# Looking among crystals that contain chlorine for one with the wanted maximum zone-centre phonon frequency without LO shift

Using PBE in ABINIT 10.8.3, the maximum zone-centre phonon frequency without LO shift of 11 crystals that contain chlorine is calculated one at a time until one comes to 148.07 cm⁻¹, within 20.00 cm⁻¹. From earlier calculations, the volume per atom of each candidate is already known. Here they are:

| candidate | structure | volume per atom (Å³) |
|---|---|---|
| CsKICl | R3m | 45.056 |
| CaCl2 | fluorite | 25.566 |
| BaCSNCl | P2_1/m | 24.319 |
| AgCl | zinc blende | 27.856 |
| Rb5ICl4 | P4/mmm | 39.838 |
| Li6BrClO2 | P4/mmm | 12.195 |
| K5ICl4 | P4/mmm | 35.055 |
| CsRbICl | P4mm | 50.565 |
| NaLiBrCl | R3m | 22.148 |
| CsCl | CsCl type | 37.146 |
| Na3I2Cl | P-3m1 | 30.910 |

For crystals that contain chlorine, earlier results suggest that the volume per atom and the maximum zone-centre phonon frequency without LO shift mostly move in opposite directions: a larger volume per atom tends to mean a lower maximum zone-centre phonon frequency without LO shift. I chose the candidates with this in mind.

Starting with BaCSNCl, the result was 2056.31 cm⁻¹.

The value is too high, so the next choice was CsKICl, whose volume per atom is larger at 45.056 Å³. It came out at 110.01 cm⁻¹.

Too low, so the search moved to a smaller volume per atom. The next candidate, Rb5ICl4 with 39.838 Å³, gave 153.01 cm⁻¹.

Since that is close enough to 148.07 cm⁻¹, this crystal is the one the search was meant to find, and the search ends after three runs.